At which strain along [001] under uniaxial stress does the mean nearest-neighbour distance of ScN (rock salt) reach 2.230 Å, within 0.001 Å? We answer this with MACE-MPA-0+D3(BJ) calculations in MACE. Our setup supports runs at 0, +1, +2 and +3 % only.

A first run at 0 % returns 2.238 Å. The first run uses a setting at the end of the available range and gives a value that is too high. Only settings on one side remain, so the next run uses +2 %, which gives 2.230 Å. The result matches the target of 2.230 Å within the tolerance, and the search stops after two runs.